The question addressed was at which biaxial strain in the (0001) plane the mean nearest-neighbour distance of GaS (P6_3/mmc) attains 2.360 Å, within 0.002 Å. It was answered by PBEsol+D3(BJ) calculations performed with GPAW. For this search, computations are limited to the settings -1.5, 0, +1.5 and +3 %.

At 0 %, a value of 2.332 Å was obtained in the first run. So far the result is too low. It is known that stretching a crystal usually moves its atoms apart. Accordingly, +3 % is chosen as the next setting, and 2.361 Å is obtained. This lies within the tolerance, and the search is ended. Interpolation between the runs places the exact target of 2.360 Å at about +2.90 %.